Which of these 11 crystals that contain selenium has an effective hole mass of 0.21 mₑ? We accept anything within 0.04 mₑ and check candidates one by one with RPBE calculations in GPAW 26.7.0. The crystal structures were relaxed beforehand with PBE, and these calculations start from those structures.

The table below lists the band gap for each candidate, taken from earlier calculations.

```
candidate             band gap (eV)
CsGaTeSe (Fmmm)                1.38
CsYCdTe2Se (Cmcm)              1.67
Ge8Sn4Te8Se3S (P3m1)           0.56
Pb3TeSeS (Cm)                  0.60
WSe3 (P4/ncc)                  0.66
GaSbSe3 (Cc)                   1.17
Li2TaNbSe6 (R3)                0.64
SiSe2 (I-42d)                  2.56
Ge8Sn4Te8SeS3 (P3m1)           0.58
CsInTeSe (Fmmm)                1.56
BiSbSe3 (Cc)                   0.74
```

For crystals that contain selenium, earlier results suggest that a larger band gap mostly goes with a larger effective hole mass. That tells us which candidate to try. We begin with CsYCdTe2Se. The calculation gives 0.44 mₑ. Too high. CsGaTeSe, whose band gap is 1.38 eV, is smaller in band gap and gives 0.57 mₑ. That went the wrong way: CsGaTeSe took us away from the target. The band gap is only a rough guide. Since the result was too high, BiSbSe3 was chosen next for its smaller band gap of 0.74 eV. A value of 0.71 mₑ was obtained. With BiSbSe3 we actually got further from the target, which the rule of thumb didn't predict. Clearly the band gap doesn't decide everything. Since the result exceeds the target, we turn to a smaller band gap and take Ge8Sn4Te8SeS3, with 0.58 eV, which gives 0.15 mₑ. From the last two results, a straight line says we need a band gap of roughly 0.60 eV. Among the remaining crystals, Pb3TeSeS is nearest with 0.60 eV. Its result is 0.23 mₑ. So this crystal is the one we wanted, and we are done.